The task is to pick, from 9 crystals of space group R3m, a crystal whose Young's modulus is 106 GPa, give or take 3 GPa. Each candidate is calculated in turn with PBEsol, using VASP 6.6.1.

The table below lists the mean nearest-neighbour distance of each candidate, known from earlier calculations.

```
candidate   mean nearest-neighbour distance (Å)
Al3InP4                                    2.38
LiAuI2                                     2.73
MgCdSe2                                    2.59
AlBSb2                                     2.39
Ti2Pt2SiGe                                 2.52
AlGa2In2P5                                 2.39
AlBBiAs                                    2.25
Cd2SeS                                     2.55
ScCdPS                                     2.48
```

Earlier results for crystals of space group R3m show that those with a larger mean nearest-neighbour distance mostly have a lower Young's modulus. We can use this to guide our choice among the candidates. We start with AlBSb2, whose Young's modulus comes out as 98 GPa. Too low, so next comes Al3InP4 with a smaller mean nearest-neighbour distance of 2.38 Å, giving 106 GPa. Because this result is within the tolerance, this crystal is the one we were looking for.